## Control of the maximum atomic spin moment of LaZnNi4 (P-6m2) by share of Ni replaced by Co

This search seeks the share of Ni replaced by Co at which the maximum atomic spin moment of LaZnNi4 (P-6m2) equals 0.97 μB within 0.02 μB, computed with PBEsol in VASP. The accessible settings are restricted to 12.5, 50, 75 and 100 %.

A first calculation at 50 % yields 1.11 μB. This is too high, and one run does not show the direction, so a second run follows at 100 %. It gives 1.29 μB. A linear estimate from the last two runs points to about 11 %. We run the nearest setting, 12.5 %, and obtain 0.96 μB. The result lies within tolerance, so the search stops after three runs.

Runs are summarized below in the sequence in which they were carried out.

\begin{tabular}{lr}
\hline
share replaced (\%) & max. spin moment of an atom (μB) \\
\hline
50 & 1.11 \\
100 & 1.29 \\
12.5 & 0.96 \\
\hline
\end{tabular}